Here the mean nearest-neighbour distance of ScAgSn (P-62m) should come out at 2.8153 Å, within 0.0010 Å. The unknown is the share of Ag replaced by Cd. We search for it with PBEsol runs in GPAW. Runs are only possible at 0, 33.3, 66.7 and 100 %.

At 66.7 %, the starting point, the value is 2.8337 Å.

That is too high. A second point is needed to see the trend. At 33.3 % the value is 2.8148 Å. The target is met, so the search finishes.